This search looked for a crystal among 13 films that contain zinc whose ionisation energy was 2.744 eV to within 0.040 eV. Each candidate was calculated separately with r2SCAN in the unnamed plane-wave code.

For each candidate, band gap was available from earlier calculations and is shown here.

```
candidate	crystal structure	film	band gap (eV)
Zn2Cd3Se2S3(11-20)	R3m	4.0 Å	2.6
ZnBe3Te2S2(11-20)	R3m	7.7 Å	2.6
MgZn2Hg2Te5(100)	I-4m2	6.7 Å	1.2
ZnCd4Te4Se(100)	I-4m2	6.7 Å	1.7
Mg2ZnSi3N6(010)	Cm	4.6 Å	1.5
Mg5Zn2O7(110)	–	10 Å, Zn at the surface	1.7
Zn3Hg2S5(11-20)	R3m	7.8 Å	1.8
ZnS(110)	zinc blende	3.9 Å	3.3
Mg2ZnCdO4(11-20)	P3m1	5.0 Å	2.2
Mg2Zn2HgSe5(100)	I-4m2	4.1 Å	2.2
ZnCdTe2(11-20)	P3m1	6.6 Å	2.3
Sr2ZnAsP(110)	Cmc2_1	16.3 Å	1.0
Mg4Zn3O7(001)	C2/m	13.4 Å	2.2
```

Earlier results for films that contain zinc showed that those with a larger band gap mostly had a higher ionisation energy. This guided the choice of candidates. MgZn2Hg2Te5(100) was calculated first and gave 5.145 eV. Being too high, the value called for a crystal with a smaller band gap. Sr2ZnAsP(110), at 1.0 eV, was chosen and gave 2.753 eV. With a result within the tolerance around the target of 2.744 eV, this crystal was taken as the match after two runs.